Screening crystals that contain silicon for a target Debye temperature

We search 13 crystals that contain silicon for one with a Debye temperature of 570.51 K (to within 10.00 K), calculating candidates one by one with SevenNet-l3i5 in SevenNet. The candidates and their known mean atomic mass are as follows.

```json
[
  {"candidate": "TaNbIr4Mo2Si4", "structure": "Pm", "mean atomic mass (u)": 112},
  {"candidate": "Pd2PtIrSi4", "structure": "Pm", "mean atomic mass (u)": 89},
  {"candidate": "ScInSi2O7", "structure": "C2", "mean atomic mass (u)": 30},
  {"candidate": "ZrW3Si5", "structure": "Cm", "mean atomic mass (u)": 87},
  {"candidate": "Si6Ge5Sn", "structure": "P31m", "mean atomic mass (u)": 54},
  {"candidate": "NiPd2RuSi4", "structure": "Pm", "mean atomic mass (u)": 61},
  {"candidate": "ZrSi3Ge2C2", "structure": "Pm", "mean atomic mass (u)": 43},
  {"candidate": "Ni6Ir2Si3Ge", "structure": "Pm", "mean atomic mass (u)": 74},
  {"candidate": "Cu2HgSiTeSeS2", "structure": "Cm", "mean atomic mass (u)": 78},
  {"candidate": "HfTa4NbSi12", "structure": "I222", "mean atomic mass (u)": 74},
  {"candidate": "Si3Ge2Sn", "structure": "P3m1", "mean atomic mass (u)": 58},
  {"candidate": "Si7Sn9", "structure": "P3m1", "mean atomic mass (u)": 79},
  {"candidate": "Zr5AlSiC3", "structure": "R3m", "mean atomic mass (u)": 55}
]
```

Since earlier results for crystals that contain silicon mostly pair a higher mean atomic mass with a lower Debye temperature, we choose candidates accordingly.

1. Starting with ZrSi3Ge2C2, we obtain a Debye temperature of 318.22 K.
2. The value is too low, and ScInSi2O7, having a lower mean atomic mass of 30 u, is therefore examined. It gives 573.97 K.

This crystal is the one we were looking for, and the search ends here after two runs.